The aim is to find the thickness of a film with (100) faces that gives LiMnPO4 (I-4) a band gap of 1.941 eV, within 0.030 eV. This is worked out with a series of calculations using LDA in SIESTA. The crystal structures were relaxed beforehand with PBEsol, a different method from the one used for these values. The possible settings are 4.8, 7.2, 9.7 and 12.1 Å. Runs at other values are not an option.

To begin with, a run at 9.7 Å gives 1.319 eV. That lies below the target. To see which way to go, a second run is made at 12.1 Å, and it gives 1.313 eV. That step went the wrong way, so the next run is on the other side, at 7.2 Å. It gives 1.348 eV. That was a step the right way, but not a big enough one. At 4.8 Å, further along, the result is 1.936 eV. That is within the tolerance, so the search ends here after four runs.